## Selection of a crystal from crystals that contain silicon by its band gap

We screen 12 crystals that contain silicon for a band gap of 7.5 eV, allowing 0.2 eV, with sequential HSEsol calculations in VASP 6.6.1. Before computing these values, we optimize the structures with PBEsol.

The following table gives the known mean atomic mass of each candidate.

```
candidate           mean atomic mass (u)
WSi2 (P6_222)                         80
SiGeSn2Se8 (Cmm2)                     81
La2ZnSiO6 (P4/mmm)                    47
SiO2 (Ima2)                           20
ZrBeSi (P6_3/mmc)                     43
Mg6SiGeSn (Imm2)                      41
SiGe7 (P3m1)                          67
Mg2SiS4 (spinel)                      29
Si7Ge3 (R3m)                          41
Ti3SiO8 (C2/m)                        25
HfSi5Ge6 (P3m1)                       63
ZrHfSi2O8 (P-4m2)                     38
```

The choice of candidates follows a trend seen in earlier results for crystals that contain silicon. In these, a higher mean atomic mass usually comes with a smaller band gap.

Our first calculation, for HfSi5Ge6, gives 0.5 eV. This is too low, so we turn to a crystal with a lower mean atomic mass: SiO2, with a mean atomic mass of 20 u, gives 7.5 eV. The crystal thus meets the target of 7.5 eV, and no further candidate is needed.